# Determination of the shear strain between [110] and [001] at which Sr3CaSe4 (Pm-3m) attains a specified band gap

The task is to find the shear strain between [110] and [001] at which Sr3CaSe4 (Pm-3m) has a band gap of 1.96 eV, to within 0.01 eV. The answer is sought through PBEsol calculations in VASP. Only the settings 0, +1.12, +2.25 and +3.38 % may be used for the runs.

The initial run is made at 0 % and gives 1.99 eV. At the extreme setting used first, the value was too high. This leaves only the settings on one side to be tried. The run at +1.12 % gives 1.96 eV. The result meets the target within the tolerance, and the search stops here, after two runs.